At which biaxial strain in the (001) plane does the density of FeCoNiPt (Pmmm) come to 12.49 g/cm³, within 0.02 g/cm³? This is determined from PBE calculations carried out in VASP. Runs can be performed at -1.6, -0.8, 0, +0.8 and +1.6 % and at no other settings.

At 0 %, the first calculation yields 12.29 g/cm³. The current value is too low. It is known that stretching a crystal usually lowers its density. The search therefore moves to -1.6 %, which yields 12.49 g/cm³. This value meets the target of 12.49 g/cm³ within the tolerance, and no further run is needed.